## The band gap of AlB3Sb4 (P-43m) as a function of share of Sb replaced by As

The question for AlB3Sb4 (P-43m) is which share of Sb replaced by As puts its band gap at 0.598 eV, allowing 0.040 eV either way. We find out with HSE06 calculations in PySCF 2.15.1. We took the crystal structures as relaxed beforehand with PBEsol. Calculations were possible only at 0, 25, 75 and 100 %.

We start at 25 %, which gives 0.499 eV. This is too low, but a single point does not show the direction, so we make a second run at 75 %. The result is 0.716 eV. The results for 25 % and 75 %, two neighbouring settings, bracket the target of 0.598 eV, but each lies outside the tolerance. The nearest is the one for 25 %, which gives 0.499 eV. A straight line between the two results crosses the target at about 48 %.